Here is a search problem. For MgAlInO4 (R3m), at which strain along [1-100] under uniaxial stress does the volume per atom come to 11.176 Å³ within 0.006 Å³? The runs use r2SCAN in the unnamed code. Only the settings -1, 0, +1 and +2 % are open to us, so we work with these.

The first run, at 0 %, gives 11.134 Å³. With the result too low, we use a piece of physics: stretching a crystal usually gives it more volume. That puts the next setting at +1 %, and the calculation gives 11.173 Å³. The result falls within the tolerance, so the search is finished after two runs.